What we want is the strain along [1-100] under uniaxial stress at which MnSnPN (P3m1) has a transverse strain of 0.228 %, give or take 0.030 %. To find it, we run MACE-MPA-0 calculations in MACE 0.3.16. Here the choice is fixed in advance: a run is possible at -1, -0.5, +0.5 and +1 % and at no other setting.

The first run, at −1 %, gives 0.286 %.
Here is the reasoning. The value is too high, and a crystal that is stretched in one direction usually shrinks across it. Following that, we pick −0.5 % and get 0.140 %.
So the search ends without a hit. −1 % and −0.5 % are neighbours, and 0.228 % falls between their results, but neither is within the tolerance. The closer one is −1 %, at 0.286 %. A straight line between the two reaches 0.228 % at about −0.80 %.